**Band gap among crystals of space group Cm**

The question addressed here is which of 13 crystals of space group Cm has a band gap of 0.71 eV, within 0.06 eV. The band gap is calculated for one candidate at a time with PBE in VASP 6.6.1.

The formation energies of the candidates are known from previous calculations and are given below.

```
candidate	formation energy (eV/atom)
Ga4AsN3	-0.14
K2Pt4Se3S3	-0.67
ScAlGa6In4N12	-0.37
Al8In2Sb4AsP5	-0.32
AlGa4N5	-0.65
Mg2ZnCd3O6	-1.61
Ag2Sb2Te3S3	-0.01
MgCd5Te5Se	-0.55
GaIn4Sb2As3	-0.18
Y2GaBN4	-0.85
Mg2ZnCdSe4	-0.95
Ta3NbAs6P2	-0.52
ZrTa2CN2	-0.92
```

The choice of candidates rests on earlier findings for crystals of space group Cm, according to which their formation energies and band gaps mostly vary in opposite directions.

The initial candidate, ZrTa2CN2, gives a value of 0.00 eV. Because this value is below the target, the next calculation concerns Mg2ZnCd3O6, whose formation energy is lower, at −1.61 eV/atom. It returns 0.72 eV. With this value the search is complete, as this crystal meets the requirement.